We look for the biaxial strain in the (001) plane that brings the density of BaTiO3 (P4mm) to 5.533 g/cm³ within 0.010 g/cm³, using RPBE in SIESTA. Only -3.6, -2.4, -1.2 and 0 % are available as settings for the runs.

We start at 0 % and obtain 5.551 g/cm³. We start at the end of the available settings, and the value comes out too high. The remaining settings all lie on one side, so we take −2.4 % next and find 5.433 g/cm³. The runs at −2.4 % and 0 % bracket the target. We try −1.2 % in between and obtain 5.526 g/cm³. We accept this result, since it falls within the tolerance around the target 5.533 g/cm³. The search ends after three runs.